## A crystal with a set band gap, chosen from crystals of three elements

Which of 13 crystals of three elements has a band gap of 5.7 eV, within 0.1 eV? The band gap is calculated with GLLB-SC in GPAW 26.7.0, one candidate at a time. The crystal structures had been relaxed with PBE+D3(BJ) before these calculations.

Each candidate's mean atomic mass is known beforehand and is shown in the following table.

```
candidate         mean atomic mass (u)
W2Se3S (C2/m)                      106
Mo2Te3Se (P3m1)                    109
MoTe4Br (P-1)                      114
Sn3Se4S2 (R3)                       82
Ga4SeS3 (P3m1)                      57
HfSn2S6 (C2/m)                      68
In2SeS (R3m)                        85
HfSn2Se6 (C2/m)                     99
SbAsS3 (Pmn2_1)                     59
Hf3SeS5 (P31m)                      86
Ca4BiI5 (I4/mmm)                   100
BaSnF4 (P4/nmm)                     55
Zn2AsBr (P2)                        71
```

Since earlier results for crystals of three elements show that those with a higher mean atomic mass mostly have a smaller band gap, the mean atomic mass of each candidate offered a guide to where its band gap would lie.

Starting with Mo2Te3Se, the calculation gives 0.8 eV. The result lies below the target. The next candidate therefore has a lower mean atomic mass: BaSnF4, at 55 u, which gives 5.7 eV. The crystal therefore meets the condition, and no further candidates need to be checked.